The minimum direct gap of crystals that contain scandium: looking for a match

One at a time, 10 crystals that contain scandium are examined with LDA in SIESTA 5.4.2 to find a crystal whose minimum direct gap comes to 0.727 eV, within 0.090 eV. Before these calculations, the structures were relaxed with a different method, rev-vdW-DF2.

Each candidate's mean atomic mass is known from the outset and appears in the table below.

\begin{tabular}{lrr}
\hline
candidate & structure & mean atomic mass (u) \\
\hline
Sc2GeSb2Te7 & P3m1 & 108 \\
Sc2Ge2O5 & P-3m1 & 35 \\
ScB5N6 & Cm & 15 \\
ScGe2SbTe5 & P3m1 & 106 \\
ScB7N8 & Amm2 & 15 \\
Sc4Te3S3 & Cm & 66 \\
ScB7N8 & Cmm2 & 15 \\
Sc3AlB2N6 & Amm2 & 22 \\
Sc2TeSe2 & R3m & 75 \\
ScTaPb2O6 & Pmm2 & 74 \\
\hline
\end{tabular}

Earlier results for crystals that contain scandium show that those with a higher mean atomic mass mostly have a smaller minimum direct gap, and this guides the choice among the candidates.

For ScB7N8 (Cmm2), the first crystal examined, the result is 2.174 eV. The result exceeds the target, and the search turns to a higher mean atomic mass. The choice is Sc4Te3S3, at 66 u, which yields 0.232 eV. Too low, then. Moving to a lower mean atomic mass leads to Sc2Ge2O5 (35 u), for which the calculation returns 1.023 eV. The search ends without a candidate to propose. Its guiding rule and the values computed so far narrow the mean atomic mass of the desired crystal to the range from 35 u to 66 u, and no candidate left untried falls inside it. Of the crystals examined, Sc2Ge2O5 came closest, at 1.023 eV.